We look for the biaxial strain in the (0001) plane that brings the density of LaHg2 (P6/mmm) to 11.35 g/cm³, with a tolerance of 0.01 g/cm³. Each run uses r2SCAN in VASP. You can run the calculation only at -3, -2, -1 and 0 %.

At 0 %, the first calculation yields 11.20 g/cm³. The current value is too low. From physics we know that stretching a crystal usually lowers its density, so −1 % is the sensible next choice. It yields 11.27 g/cm³. A straight line through the last two runs reaches the target at about −2.1 %. The nearest available setting is −2 %, which gives 11.30 g/cm³. A linear estimate from the last two runs points to about −3.7 %. You take the closest setting, −3 %, and get 11.35 g/cm³. With this result the search is complete.